Among 12 iodine vacancies, which has a defect formation energy of 3.6 eV, within 0.1 eV? To find out, we calculated the defect formation energy of one candidate at a time with PBE in VASP. Earlier calculations give the maximum shift of a host atom of every candidate. These values are collected in the table below.

```
candidate,crystal structure,defect,max. shift of a host atom (Å)
Li2ICl,R-3m,"I vacancy, cell of 27 atoms",0.4
Tl3ICl2,P-6m2,"I vacancy, cell of 23 atoms",0.2
CdHgAsI,R3m,"I vacancy, cell of 27 atoms",0.5
CsMnI3,P6_3/mmc,"I vacancy, cell of 29 atoms",0.4
Li2HgI4,P-42m,"I vacancy, cell of 27 atoms",0.8
Sr2H3I,P-3m1,"I vacancy, cell of 23 atoms",0.0
Li4IN,R-3m,"I vacancy, cell of 23 atoms",0.1
CsI,CsCl type,"I vacancy, cell of 31 atoms",0.0
Hg2AsI,R3m,"I vacancy, cell of 27 atoms",0.5
CsCu2I3,Cmcm,"I vacancy (4-fold site), cell of 23 atoms",0.5
Ca3PI3,Pm-3m,"I vacancy, cell of 27 atoms",0.1
RbI,rock salt,"I vacancy, cell of 31 atoms",0.0
```

Earlier results for iodine vacancies show that those with a larger maximum shift of a host atom mostly have a lower defect formation energy. We use this to guide the choice of candidates. Starting with the I vacancy in Ca3PI3, we obtain a defect formation energy of 3.3 eV. The result falls short of the target, which points to a crystal with a smaller maximum shift of a host atom. For the I vacancy in Sr2H3I, with 0.0 Å, the value is 3.5 eV. The search is complete: this is the crystal being looked for.